**Tuning the product of resistivity and mean free path of NbB2 (P6/mmm) by varying the strain along [0001] under uniaxial stress**

The question is at which strain along [0001] under uniaxial stress the product of resistivity and mean free path of NbB2 (P6/mmm) reaches 6.12 ×10⁻¹⁶ Ω m², within 0.01 ×10⁻¹⁶ Ω m². I answered it with r2SCAN calculations in the unnamed plane-wave code. We can run the calculations at -1, -0.5, 0, +0.5 and +1 % and at no other setting.

The first run is at 0 % and gives 6.02 ×10⁻¹⁶ Ω m². This falls short of the target. A second run at -0.5 % is needed to see which way to move, and it gives 6.06 ×10⁻¹⁶ Ω m². Linearly, the last two runs point to about -1.25 %. The nearest setting is -1 %, and the calculation there gives 6.12 ×10⁻¹⁶ Ω m². This is close enough to 6.12 ×10⁻¹⁶ Ω m², and the search ends after three runs.

The runs from the description above, listed in the order they were done:

| strain (%) | resistivity × mean free path (×10⁻¹⁶ Ω m²) |
|---|---|
| 0 | 6.02 |
| -0.5 | 6.06 |
| -1 | 6.12 |